Among 13 crystals of space group R3m, one with an elastic constant C33 of 343.8 GPa is sought, within 9.0 GPa. The candidates are calculated one by one with PET-OMat-S in UPET.

Earlier calculations give the volume per atom for every candidate. They are listed here.

```json
[
  {"candidate": "VTlC2", "volume per atom (Å³)": 14.844},
  {"candidate": "ZrTa2Nb2N5", "volume per atom (Å³)": 11.168},
  {"candidate": "FeCo3Ni", "volume per atom (Å³)": 10.996},
  {"candidate": "Nb3V3Fe2", "volume per atom (Å³)": 14.361},
  {"candidate": "Y2Ni2BiSb", "volume per atom (Å³)": 22.051},
  {"candidate": "AlIn4Sb5", "volume per atom (Å³)": 35.222},
  {"candidate": "CuAgPdSn", "volume per atom (Å³)": 16.782},
  {"candidate": "Zn2NiAuGe2", "volume per atom (Å³)": 17.219},
  {"candidate": "ScPb3B3", "volume per atom (Å³)": 23.292},
  {"candidate": "In4CdP4Se", "volume per atom (Å³)": 27.079},
  {"candidate": "AlCdSbS", "volume per atom (Å³)": 28.127},
  {"candidate": "Zn2TeS", "volume per atom (Å³)": 24.798},
  {"candidate": "HfVN2", "volume per atom (Å³)": 12.885}
]
```

The choice of candidate relies on earlier results for crystals of space group R3m. In those results, the elastic constant C33 is mostly lower where the volume per atom is larger.

The first candidate is Y2Ni2BiSb. Its elastic constant C33 comes out as 145.0 GPa. The value is too low. The next crystal, FeCo3Ni, has a smaller volume per atom of 10.996 Å³. The result is 346.6 GPa. This matches the target of 343.8 GPa within the tolerance. The search ends with this crystal.